Using GPAW with GLLB-SC, we determine the biaxial strain in the (0001) plane at which the minimum direct gap of Sc2AlGaO6 (R3) comes to 7.0 eV, allowing a tolerance of 0.1 eV. The geometries were taken from a preceding relaxation with PBEsol. Runs are limited to -1.2, 0, +1.2 and +2.4 %, and no intermediate settings are available.

The initial calculation at +1.2 % yields 7.4 eV. The value exceeds the target. Since one run alone does not indicate the direction, we try -1.2 % next and obtain 8.0 eV. The last two results define a straight line that meets the target at about +2.8 %. At +2.4 %, the nearest setting available, the value is 7.0 eV. The target value is thus reached within the tolerance, and the search ends at this point.

The table below gives the complete set of runs described here, in chronological order.

```
strain (%)  minimum direct gap (eV)
1.2                             7.4
-1.2                            8.0
2.4                             7.0
```